Target for Si (diamond): a density of 2.4 g/cm³, within 0.2 g/cm³. I vary the share of Si replaced by Ge and calculate each setting with Tersoff in LAMMPS 22 Jul 2025. I can only run the calculations at 0, 37.5, 50, 87.5 and 100 %.

I start at 87.5 %, which gives 5.0 g/cm³.

The value is above the target, but one point is not enough to know which way to go. At 50 % I get 3.9 g/cm³.

Still short of the target in the same direction, so next is 37.5 %. Result: 3.5 g/cm³.

A straight line through the last two runs reaches the target at about 3 %. The nearest available setting is 0 %, which gives 2.3 g/cm³.

The result matches the target of 2.4 g/cm³ closely enough, so I end the search.

The table below gives every run in the order it was made.

| share replaced (%) | density (g/cm³) |
|---|---|
| 87.5 | 5.0 |
| 50 | 3.9 |
| 37.5 | 3.5 |
| 0 | 2.3 |